# The band gap of crystals that contain cadmium: picking a crystal that meets a target

We are looking for a band gap of 1.31 eV, within 0.10 eV, among 12 crystals that contain cadmium. The band gap is calculated for one crystal at a time, with TPSS in Quantum ESPRESSO. Before these calculations, the crystal structures had been relaxed with r2SCAN.

The table below gives the mean atomic mass of each candidate, which is known beforehand.

| candidate | structure | mean atomic mass (u) |
|---|---|---|
| Mg3Zn2BeCd2S8 | Cmm2 | 43.4 |
| Mg3ZnBe2Cd2S8 | P2 | 39.9 |
| Mg3Zn3Cd2S8 | Cmm2 | 46.9 |
| LaCd | CsCl type | 125.7 |
| CdF2 | fluorite | 50.1 |
| CaCdF4 | P4/mmm | 38.1 |
| La3Cd2Hg | P-3m1 | 140.4 |
| CdZnS2 | R3m | 60.5 |
| CdS | P6_3mc | 72.2 |
| ZnCd2HgS4 | P3m1 | 77.4 |
| CsCdCl3 | cubic perovskite | 70.3 |
| CsCd4P3 | P4/mmm | 84.4 |

Among crystals that contain cadmium, a higher mean atomic mass has mostly gone with a smaller band gap in earlier results, which tells us where to look.

Starting with Mg3Zn2BeCd2S8, we get 2.58 eV.

That's above the target. Next is CsCdCl3, whose mean atomic mass is higher at 70.3 u, and it gives 2.08 eV.

Too high a result points to a higher mean atomic mass, and CsCd4P3, at 84.4 u, is calculated next, yielding 0.62 eV.

From the last two results, a straight line points to a mean atomic mass of about 77.7 u. Among those left, ZnCd2HgS4 is closest with 77.4 u. The calculation gives 0.81 eV.

Since the result is too low, CdS comes next. Its mean atomic mass of 72.2 u is lower. The calculation gives 1.31 eV.

The result is close enough, so the search can stop here with this crystal.